The question is which of 16 crystals of space group Immm has a density of states near the Fermi level of 0.649 states/eV per atom, within 0.050 states/eV per atom. We calculate the density of states near the Fermi level one candidate at a time with PBE in GPAW. For reference, the known values of mean atomic mass are:

| candidate | mean atomic mass (u) |
|---|---|
| Pt2Os | 193.5 |
| Cs2TiAsP | 83.9 |
| InSbTe3 | 123.9 |
| TiTa2C3 | 74.3 |
| Co2Rh | 73.6 |
| Zn2Cu3 | 64.3 |
| Sc3RuC4 | 35.5 |
| Ni3CuSn2 | 79.5 |
| MoB4 | 27.8 |
| Sc3CoC4 | 30.2 |
| NbAl2C3 | 30.5 |
| CoPt2Si6 | 68.6 |
| CoNi2Si6 | 38.3 |
| Au3BrCl2 | 123.6 |
| CoPd2Si6 | 48.9 |
| BiSbTe3 | 142.7 |

Among crystals of space group Immm, those with a higher mean atomic mass mostly have a higher density of states near the Fermi level as well, judging by earlier results. That shapes which candidate we try.

Our first run is on Zn2Cu3, which gives 0.281 states/eV per atom. Below target, so on to Au3BrCl2, where the mean atomic mass is higher (123.6 u). It gives 0.345 states/eV per atom. We fell short, so the next pick has a higher mean atomic mass. That is BiSbTe3, with 142.7 u, giving 0.672 states/eV per atom. This is the crystal we were looking for, so the search stops after three runs.